This search looks for the strain along [100] under uniaxial stress that gives Ca2Li2SbAs (Pmm2) a density of 3.430 g/cm³, within 0.006 g/cm³. All runs use PBE in VASP. The choice is limited to -2.4, -1.2, 0, +1.2 and +2.4 %. Runs at other settings are not possible.

Run 1, at 0 %: 3.371 g/cm³. The value so far is too low. It is known that stretching a crystal usually lowers its density. So the next setting is −1.2 %. It gives 3.401 g/cm³.

A straight line through the last two runs reaches the target at about −2.4 %. The nearest available setting is −2.4 %. It gives 3.429 g/cm³. The target was 3.430 g/cm³. This result is within the tolerance. No further runs are needed.